The biaxial strain in its plane at which TaS2 (single layer) reaches a desired film height

We look for the biaxial strain in its plane that brings the film height of TaS2 (single layer) to 2.89 Å, within 0.01 Å, using PET-MAD-S 1.6 calculations in UPET 0.3.1. Each candidate setting must come from this list: 0, +0.8, +1.6 and +3.2 %.

A first calculation at 0 % yields 3.00 Å. The search starts at an extreme setting, and the value there is too high. That leaves only one direction to go. Setting +1.6 % comes next and yields 2.94 Å. A straight line through the last two runs reaches the target at about +2.93 %. The nearest available setting is +3.2 %, and it gives 2.89 Å. The value falls inside the tolerance around the target, which ends the search after three runs.